Below, the biaxial strain in the (010) plane is varied for LaLuTaNbO8 (P2) until its volume per atom lies within 0.020 Å³ of 13.378 Å³. The calculations were done in MACE with MACE-MPA-0. Calculations are available only at the following settings: -2, -1, 0, +1 and +2 %.

A first calculation at +1 % yields 13.287 Å³. The value so far is too low. Since stretching a crystal usually gives it more volume, the next run moves to +2 %, which gives 13.373 Å³. The result lies within the tolerance, and no further runs are needed.